At which pressure does the Fermi velocity of Al (fcc) hit 15.44 ×10⁵ m/s, within 0.01 ×10⁵ m/s? We find out by running r2SCAN+D4 calculations in VASP 6.6.1. We can run the calculations at 0, 1.5, 3, 4.5 and 6 GPa and at no other settings.

The first run, at 0 GPa, gives 15.41 ×10⁵ m/s. Run one was already at the end of the range, and the value was too low. That leaves one direction to go, so the next run used 1.5 GPa. Result: 15.45 ×10⁵ m/s. The search ends here, since this is within the tolerance. Total: two runs.